# Searching crystals that contain copper for a target formation energy

The task is to find, among 15 crystals that contain copper, a crystal whose formation energy is -0.8365 eV/atom within 0.1000 eV/atom. Calculations with PBEsol in VASP treat one candidate after another.

Earlier calculations give the mean nearest-neighbour distance of each candidate:

```
candidate	structure	mean nearest-neighbour distance (Å)
ScCu2IN2	P-6m2	2.153
CuInS2	P3m1	2.326
BaLa2Cu2O6	I4/mmm	2.127
MnCoCu2O4	I-4m2	1.978
Al2CuAg2	I4/mmm	2.642
InCuO	C2/c	1.993
MgAl4CuO8	F-43m	1.920
GaCo3Cu4	P3m1	2.482
CuAuSn2	P-3m1	2.658
CuPdSn2	P-3m1	2.661
Al2CuAg	R3m	2.621
CuAgBr2	R-3m	2.687
Al4Ni3Cu2Pt	P3m1	2.388
LuCuAsI	P3m1	2.483
CoCu	Fd-3m	2.486
```

Earlier results for crystals that contain copper show that those with a larger mean nearest-neighbour distance mostly have a higher formation energy. This guides the choice among the candidates.

Starting with Al2CuAg, we obtain a formation energy of -0.0401 eV/atom.

To lower the result, we choose Al4Ni3Cu2Pt, whose mean nearest-neighbour distance of 2.388 Å is smaller. The calculation gives -0.4426 eV/atom.

Based on a straight line through the last two values, the target lies at a mean nearest-neighbour distance of approximately 2.160 Å. The closest candidate not yet calculated is ScCu2IN2, at 2.153 Å, and its result is -0.2848 eV/atom.

Against the rule of thumb, ScCu2IN2 lies further from the target. Other factors than the mean nearest-neighbour distance play a part, and we go on. Since the value exceeds the target, MnCoCu2O4 follows, with a smaller mean nearest-neighbour distance of 1.978 Å. It yields -0.8385 eV/atom.

With a value this close to the target of -0.8365 eV/atom, this crystal is the answer, found after four runs.